# Screening bromine-doped crystals by substitution energy

To find which of 14 bromine-doped crystals reaches a substitution energy of −0.7 eV within 0.1 eV, calculations with PET-OMat-S in UPET are made candidate by candidate. Listed below is the distance to the site's neighbours of each candidate, taken from earlier calculations.

```
candidate	crystal structure	defect	mean distance to neighbours (Å)
Ag3SeNO3	R3c	Br-doped, cell of 32 atoms	1.91
Sc2S3	C2/m	Br-doped, cell of 30 atoms	2.82
MgZnSe2	P3m1	Br-doped, cell of 36 atoms	2.80
Zn2BeHgTe4	Pmm2	Br-doped, cell of 32 atoms	2.96
W3Se5S	–	Br-doped, sheet, cell of 36 atoms	2.63
GeSb2Te2Se2	R-3m	Br-doped, cell of 28 atoms	3.27
WSeS	–	Br-doped, sheet, cell of 36 atoms	2.64
ZnCd5Se2S4	Cm	Br-doped, cell of 24 atoms	2.88
WS2	–	Br-doped, sheet, cell of 36 atoms	2.64
TaTeF2	P4/mmm	Br-doped, cell of 32 atoms	2.75
Mg4AsCl5	P-62m	Br-doped, cell of 30 atoms	2.64
Na2Ga2Se3	C2/m	Br-doped, cell of 28 atoms	2.77
GaCuSeS	Cc	Br-doped, +0.75% biaxial strain in the (001) plane, cell of 32 atoms	2.72
Mg2Zn2SeS3	P3m1	Br-doped, +1.6% biaxial strain in the (0001) plane, cell of 32 atoms	2.72
```

For bromine-doped crystals, earlier results indicate that the substitution energy is mostly lower where the distance to the site's neighbours is larger. The search uses this as a guide. For Br-doped Na2Ga2Se3, the first candidate, the result is 0.1 eV. Next, because the value is too high, comes Br-doped Zn2BeHgTe4, whose distance to the site's neighbours of 2.96 Å is larger. Its result is −0.1 eV. Since the result is too high, the next candidate has a larger distance to the site's neighbours. This is Br-doped GeSb2Te2Se2, at 3.27 Å, and it gives −0.7 eV. The crystal thus meets the target within the tolerance, and the search ended.